Sought: the share of O replaced by S at which MgO (rock salt) has a refractive index of 2.07, within 0.03. Calculations with PBEsol in VASP. The available settings are limited to 0, 25, 50 and 100 %.

Starting at 50 %, the result is 2.14. The value is too high, and the direction is not yet known. A second run at 0 % gives 1.78. The runs at 0 % and 50 % bracket the target. Next, 25 % between them, giving 1.98. The available settings cannot reach 2.07 within tolerance. It falls between the results for the neighbours 25 % and 50 %, of which 50 % is nearer at 2.14. Linear interpolation suggests a setting of about 39 %.

Below are all runs, in the order they were made.

\begin{tabular}{lr}
\hline
share replaced (\%) & long-wavelength refractive index \\
\hline
50 & 2.14 \\
0 & 1.78 \\
25 & 1.98 \\
\hline
\end{tabular}